We search 8 crystals of space group Pm-3m for one with an effective hole mass of 0.9 mₑ, within 0.1 mₑ. One candidate at a time is calculated with AM05 in SIESTA 5.4.2.

Before choosing, we collect what is already known. Earlier calculations provide the band gap for each candidate:

```
candidate  band gap (eV)
K4H3I               3.10
Ca3PCl3             1.77
Ca3BiCl3            1.82
Na8SeS3             2.43
K4ICl3              4.75
K4I3Cl              4.26
Li8SeS3             3.10
Ca3AsCl3            1.83
```

Among crystals of space group Pm-3m, a larger band gap mostly goes with a larger effective hole mass, as earlier results show. We use this to choose among the candidates.

1. First, Ca3BiCl3 is calculated. The result is an effective hole mass of 0.3 mₑ.
2. Too low. Following the rule of thumb, we pick Na8SeS3, with a larger band gap of 2.43 eV. The result is 0.9 mₑ.

No further crystals need to be checked, because this result is within the tolerance. This crystal is the one that was looked for.